In this example we search among 12 crystals of space group P-6m2. The goal is a density of 4.400 g/cm³, within 0.300 g/cm³. We run WC calculations in SIESTA, one candidate after another.

The table below lists the mean atomic mass of every candidate. These values are already known.

| candidate | mean atomic mass (u) |
|---|---|
| CaYMg4 | 38 |
| YAgO2 | 57 |
| TlSb2P3 | 90 |
| CaLiGa | 39 |
| Nb4N2O | 59 |
| Nb4As2O | 77 |
| BaYMg4 | 54 |
| Nb4P2O | 64 |
| Pt7Si4 | 134 |
| Nb4Sb2O | 90 |
| Al3Cd | 48 |
| HfNbN2 | 75 |

Here is a useful pattern from earlier results. Among crystals of space group P-6m2, the density is mostly higher when the mean atomic mass is higher. This guides the search.

The search starts at Nb4P2O. There the density is 6.867 g/cm³. This result is too high. So we pick a crystal with a lower mean atomic mass. We choose Al3Cd, whose mean atomic mass is 48 u. It gives 4.551 g/cm³. Here we have found the crystal we were looking for. No more candidates need checking.